This section seeks the strain along [111] under uniaxial stress at which ZrCu (CsCl type) attains a Fermi velocity of 3.008 ×10⁵ m/s, to within 0.005 ×10⁵ m/s, using AM05 as implemented in Quantum ESPRESSO 7.5. The calculations start from crystal structures that had already been relaxed with PBEsol. Calculations are available only at 0, +1.5, +3 and +4.5 %, so the answer can be given only in terms of these settings.

The search begins at +4.5 %, where the calculation yields 2.946 ×10⁵ m/s. With the first run at one end of the range producing a value that was too low, only settings lying on one side were left to examine. Of these, +1.5 % came next, and the result was 3.011 ×10⁵ m/s. No further calculation is required, as this result already lies within the tolerance.